Dependence of the uniaxial stress of ZnSe (zinc blende) on strain along [111] under uniaxial stress

Calculations with PBEsol, performed in VASP 6.6.1, are used to determine the strain along [111] under uniaxial stress at which ZnSe (zinc blende) attains a uniaxial stress of -1.872 GPa, within 0.200 GPa. The admissible settings for a run are limited to -2, -1, +1 and +2 %.

At -1 %, the first run yields -0.996 GPa. At this stage the result was too high. It is known that more stretching needs more tensile stress. Accordingly, the search moved to -2 %, where the calculated value was -1.974 GPa.

This result lies within the tolerance, and the search ended. By interpolation between the calculated points, the setting for exactly -1.872 GPa is about -1.90 %.